It is asked at which share of S replaced by Te the formation energy of Zn4SeS3 (Amm2) reaches -0.5323 eV/atom, within 0.0200 eV/atom. The question is answered by calculations with PET-OMAD-S in UPET. The settings open to calculation are restricted to 0, 33.3, 66.7 and 100 %.

The search is begun at 0 %, where -0.7822 eV/atom is obtained. The first run was made at the outermost setting available, and the value it gave lies below the target. Only settings on one side therefore remain, and the next run is made at 33.3 %, which gives -0.6322 eV/atom.

A straight line drawn through the last two points meets the target at about 55 %. The next run is carried out at the nearest available setting, 66.7 %, with the result -0.5344 eV/atom. Since this falls within the tolerance, the search is complete, three runs having been made.